Here is a search problem. Which of these 9 crystals of space group R3 has a minimum optical phonon frequency of 102 cm⁻¹ to within 2 cm⁻¹? We answer it with UPET 0.3.1 at the PET-OMat-S level, one candidate after another. From earlier calculations we already know the bulk modulus of every candidate:

```
candidate  bulk modulus (GPa)
FeRuBi2O6              104.10
Hf2MnZnO6              144.67
Fe3TeO6                119.25
Zr3Si3N8               147.53
HfFe2PbO6              131.42
Sc2FeBiO6              143.21
AlFeBi2O6              115.73
Fe3RuSi4               209.08
MnZnSn2O6              134.56
```

For crystals of space group R3, earlier results show the bulk modulus and the minimum optical phonon frequency mostly rising together, so a higher bulk modulus suggests a higher minimum optical phonon frequency. That guides our choice.

Our first calculation is for HfFe2PbO6, and it gives a minimum optical phonon frequency of 77 cm⁻¹. This is too low, so a crystal with a higher bulk modulus is chosen next: Zr3Si3N8, with a bulk modulus of 147.53 GPa. It gives 106 cm⁻¹. A linear estimate from the last two results suggests a bulk modulus of roughly 145.31 GPa. We take Hf2MnZnO6, whose bulk modulus of 144.67 GPa is nearest, and get 101 cm⁻¹. The result is close enough, so the search can stop here with this crystal.